# Tuning the density of Ga2O3 (C2/m) through the biaxial strain in the (001) plane

To see where the density of Ga2O3 (C2/m) comes to 5.71 g/cm³ within 0.01 g/cm³, I varied the biaxial strain in the (001) plane and calculated each case with MACE-MPA-0+D3(BJ) in MACE. Runs are possible only at -1.2, 0, +1.2 and +2.4 %.

Starting at 0 %, I got a value of 5.81 g/cm³. The last result was too high, and since stretching a crystal usually lowers its density, +2.4 % was the sensible next setting. That run gave 5.61 g/cm³. A linear estimate from the two latest runs gives about +1.2 %. The nearest available setting is +1.2 %, and there the result was 5.71 g/cm³. This is close enough to 5.71 g/cm³, and the search ended with that run.